## Screening crystals of space group P-3m1 for a target minimum direct gap

To find a crystal among 12 crystals of space group P-3m1 whose minimum direct gap equals 1.161 eV within 0.200 eV, we calculated the minimum direct gap candidate by candidate using HSE06 in VASP. The structures entering the calculations were taken from an earlier relaxation with PBEsol. Each candidate's mean atomic mass was known beforehand and is given in the table below.

\begin{tabular}{lr}
\hline
candidate & mean atomic mass (u) \\
\hline
Cs2PdC2 & 79.3 \\
Rb4TaGaF12 & 45.6 \\
Cs2ScAuCl6 & 72.0 \\
LaScO3 & 46.4 \\
CuAg2Br3 & 86.5 \\
K3Cr2AgO8 & 32.7 \\
Sr2TiSnS6 & 53.4 \\
Rb4ZrPtBr12 & 88.2 \\
Rb4TiPtBr12 & 85.8 \\
ScF3 & 25.5 \\
Rb4HfPtBr12 & 93.0 \\
CdPb2Te2S & 135.7 \\
\hline
\end{tabular}

The choice of candidates was guided by earlier results for crystals of space group P-3m1, in which a higher mean atomic mass mostly goes together with a smaller minimum direct gap.

1. For the first candidate, Cs2ScAuCl6, we obtain a minimum direct gap of 3.658 eV.
2. This is above the target, so we turned to a crystal with a higher mean atomic mass, namely Rb4ZrPtBr12 (88.2 u), which gives 2.521 eV.
3. As the value lies above the target, the search continued with Rb4HfPtBr12, which has a higher mean atomic mass of 93.0 u and gives 2.529 eV.
4. Contrary to the rule of thumb, the result for Rb4HfPtBr12 moved away from the target, indicating that the mean atomic mass is not the sole factor, and the search continued with the remaining candidates. As the value lies above the target, the search continued with CdPb2Te2S, which has a higher mean atomic mass of 135.7 u and gives 1.182 eV.

This crystal is therefore the one sought, and the search ended after four runs.